Calculations with PBE in the unnamed plane-wave code, one candidate at a time, are used to find which of 16 crystals that contain lead has a formation energy of −1.08 eV/atom, allowing 0.10 eV/atom. The table below gathers the volume per atom of each candidate, taken from earlier calculations.

| candidate | volume per atom (Å³) |
|---|---|
| Si5Pb3 (R3m) | 28.0 |
| ZnIn2PbO6 (P-6m2) | 13.7 |
| Pb3Bi2 (P-3m1) | 36.6 |
| Si3Ge2PbC2 (P3m1) | 16.8 |
| PbBi (CsCl type) | 32.0 |
| BaSrRuPbO6 (I-4) | 15.0 |
| HgSnPb4Se6 (P-3m1) | 28.7 |
| Sr2RuPbO6 (I4/m) | 14.5 |
| ZnCu2PbS4 (I-4) | 21.3 |
| CaZr2PbO6 (P4/mmm) | 14.4 |
| SrAg4PbO4 (C2) | 19.1 |
| Mg2PbSe2S (P-3m1) | 22.8 |
| WMoPb2O8 (I-4) | 15.6 |
| VSnPbC (Pmm2) | 22.9 |
| ZrTi2Pb3O9 (P-3m1) | 13.4 |
| ZrTiPb2O6 (P4mm) | 14.3 |

Past results for crystals that contain lead suggest that a larger volume per atom mostly comes with a higher formation energy. The search leans on that tendency when picking candidates.

The calculation begins with HgSnPb4Se6 and returns −0.45 eV/atom.

The value lies above the target. A smaller volume per atom is needed, and VSnPbC, with 22.9 Å³, gives 0.60 eV/atom.

VSnPbC breaks the rule of thumb by moving away from the target, so more than the volume per atom must be at work. The search continues nonetheless. Being too high, the result points towards a smaller volume per atom, so ZnIn2PbO6 is tried next. Its volume per atom is 13.7 Å³, and it yields −1.13 eV/atom.

The result sits close enough to the target to settle the matter, and the search ends with this crystal after three runs.